To identify a crystal with an electron affinity of 3.458 eV (tolerance 0.100 eV) among 12 films with (110) faces, PBEsol+D3(BJ) calculations were run in GPAW for one candidate at a time. Before the properties were calculated, each structure had been relaxed at the r2SCAN level. Previously calculated values of the band gap for the candidates are summarised below.

| candidate | crystal structure | film | band gap (eV) |
|---|---|---|---|
| CuBr(110) | zinc blende | 6.1 Å | 1.066 |
| Rb2SiF6(110) | Fm-3m | 11.9 Å | 6.663 |
| CdGeAs2(110) | I-42d | 4.2 Å | 0.928 |
| GaAs(110) | zinc blende | 12.1 Å | 0.910 |
| CsKF2(110) | P4/mmm | 11.4 Å | 4.545 |
| InSb(110) | zinc blende | 13.8 Å | 0.467 |
| HgS(110) | zinc blende | 10.4 Å | 0.534 |
| GaSb(110) | zinc blende | 10.8 Å | 0.472 |
| Li2SiO3(110) | Cmc2_1 | 14.0 Å | 4.369 |
| SrCaPCl(110) | P4/mmm | 6.1 Å | 1.153 |
| Ga2SeS(110) | Pmn2_1 | 10.4 Å | 1.420 |
| MgTe(110) | rock salt | 4.2 Å | 1.544 |

Among films with (110) faces, earlier results showed that the electron affinity was mostly smaller where the band gap was larger, and candidates were chosen accordingly.

1. Starting with Ga2SeS(110), we obtained 4.160 eV.
2. The next candidate, MgTe(110), was chosen for its larger band gap of 1.544 eV, because the previous value was too high. It gave 3.449 eV.

This crystal met the requirement, and the search ended after two runs.